**Young's modulus of Sn4Se3S5 (R3m) as a function of share of Se replaced by Te**

We search for the share of Se replaced by Te that brings the Young's modulus of Sn4Se3S5 (R3m) to 52.0 GPa within 1.0 GPa, using PBE in the unnamed plane-wave code. The setup permits calculations at 0, 33.3, 66.7 and 100 % and at no other settings.

The first run, at 66.7 %, gives 42.8 GPa. That lies below the target. One run cannot show which way to move, so the next run goes to 100 % and gives 27.5 GPa.

From the last two runs, a linear estimate gives about 47 %. The closest setting is 33.3 %, and it gives 49.9 GPa. The step helps but does not reach the target. The next run, at 0 %, gives 55.4 GPa. The available settings do not include one that hits the target. Settings 0 % and 33.3 % are adjacent and their results enclose 52.0 GPa, but both miss the tolerance. Setting 33.3 % gives the closer value, 49.9 GPa. A straight line through the two results crosses the target at about 21 %.